For Si14GePb (P-42m), the aim is a mean nearest-neighbour distance of 2.396 Å within 0.001 Å, reached by varying the strain along [001] under uniaxial stress. The runs use PBE in GPAW 26.7.0. Runs can be carried out at -0.8, 0, +0.8 and +1.6 %, and at no other setting.

A first calculation at 0 % yields 2.399 Å. The value obtained so far is too high. Since stretching a crystal usually moves its atoms apart, the next run uses -0.8 %, which gives 2.396 Å. This value lies within the tolerance of the target, so the search stops here.